There are 12 crystals of space group Imm2 to choose from, and the one wanted has a band gap of 1.14 eV, to within 0.10 eV. Its band gap is found by calculations with G0W0@PBEsol in VASP, done for one candidate after another. A separate method, PBEsol, was used to relax the crystal structures before these calculations were made. The mean atomic mass of each candidate is already known and is listed in the table below.

```
candidate   mean atomic mass (u)
CaHfAl2O6                   36.9
Ga3As2P                     65.0
In2BAsP2                    62.9
Al2GaSbAs2                  65.9
HfTiSi2O8                   34.2
AlGa2As2P                   57.9
Al2InSbAs2                  73.4
Si4GeSn                     50.6
GaB2N3                      22.2
AlIn2SbP2                   73.4
AlGa2SbAs2                  73.0
Al2InP3                     43.6
```

Among crystals of space group Imm2, the band gap has mostly been found to decrease as the mean atomic mass becomes higher in earlier results, so this helped decide which candidate to try next.

1. The search starts with AlIn2SbP2, which gives 0.87 eV.
2. This is too low, so the next candidate has a lower mean atomic mass: AlGa2SbAs2, with 73.0 u. It gives 1.18 eV.

This matches the target of 1.14 eV within the tolerance, so the search among the crystals ends here.